Calculations with PBEsol in VASP are used to find the pressure that brings the mean nearest-neighbour distance of TiNiSi4 (Amm2) to 2.440 Å, within 0.001 Å. Calculations can be done at 0, 2.5, 5 and 7.5 GPa and at no other setting.

The first run, at 0 GPa, gives 2.452 Å. It is known that pressure usually brings the atoms closer together. With the current value too high, the search continues at 5 GPa, which yields 2.439 Å. This is within the tolerance, and the search ends.